Using optB88-vdW in SIESTA 5.4.2, we look for the share of N replaced by C at which HfTiN2 (P-3m1) has a density of states near the Fermi level of 0.38 states/eV per atom, give or take 0.01 states/eV per atom. The crystal structures were relaxed beforehand with r2SCAN, a different method from the one used for these values. Runs are limited to 0, 5.56, 12.5 and 25 %, and no other setting can be chosen.

The search begins with a run at 12.5 %, which gives 0.34 states/eV per atom.

That falls short of the target. To learn which way to move, we run a second calculation at 0 % and obtain 0.41 states/eV per atom.

A straight line through the last two runs reaches the target at about 5.4 %. The nearest setting available is 5.56 %, which gives 0.38 states/eV per atom.

This meets the target within the tolerance, and the search is complete after three runs.